This section searches 13 tellurium vacancies in crystals that contain sulfur for a crystal with a defect formation energy of 1.678 eV, allowing a deviation of 0.040 eV. Calculations with rev-vdW-DF2 in VASP are carried out for one candidate after another. The table below lists the outward shift of the neighbours of each candidate, taken from earlier calculations.

```
candidate    crystal structure                                                                  defect  mean outward shift of neighbours (Å)
NbWTeS3                   P3m1  Te vacancy, +0.8% biaxial strain in the (0001) plane, cell of 23 atoms                                -0.085
W3MoTe4S4                 P3m1                              Te vacancy (site 2 of 4), cell of 35 atoms                                -0.193
WMoTeS3                   P3m1                                            Te vacancy, cell of 23 atoms                                -0.069
Ga8Te2Se3S3                 P1                              Te vacancy (site 2 of 2), cell of 31 atoms                                -0.319
Mo2Te3S                   P3m1                              Te vacancy (site 2 of 3), cell of 23 atoms                                -0.091
Mo2Te2SeS                 P3m1                              Te vacancy (site 4 of 4), cell of 35 atoms                                -0.075
WMoTe3S                   P3m1                              Te vacancy (site 2 of 3), cell of 23 atoms                                -0.094
Mo2TeS3                   P3m1                                            Te vacancy, cell of 23 atoms                                -0.068
Mo4Te5S3                    Pm                              Te vacancy (site 1 of 5), cell of 23 atoms                                -0.054
WMoTe2S2                  P3m1                             Te vacancy (next to 3 Mo), cell of 23 atoms                                -0.052
W2TeSe2S                  P3m1                                            Te vacancy, cell of 23 atoms                                -0.121
Mo4Te6SeS                   Pm                              Te vacancy (site 3 of 6), cell of 23 atoms                                -0.041
Mo4Te7S                   P3m1                              Te vacancy (site 3 of 7), cell of 35 atoms                                 0.140
```

Earlier results for tellurium vacancies in crystals that contain sulfur indicate that the outward shift of the neighbours and the defect formation energy mostly rise together. Candidates with a larger outward shift of the neighbours are therefore expected to have a higher defect formation energy.

For the first candidate, the Te vacancy in WMoTe3S, the calculated defect formation energy is 2.447 eV.

This is too high, so the next candidate should have a smaller outward shift of the neighbours: the Te vacancy in Ga8Te2Se3S3, with -0.319 Å. It gives 1.509 eV.

The result lies below the target, so the search turns to the Te vacancy in W3MoTe4S4, whose outward shift of the neighbours of -0.193 Å is larger. Its calculated value is 1.702 eV.

This is close enough to the target of 1.678 eV, and the search among the crystals ends here.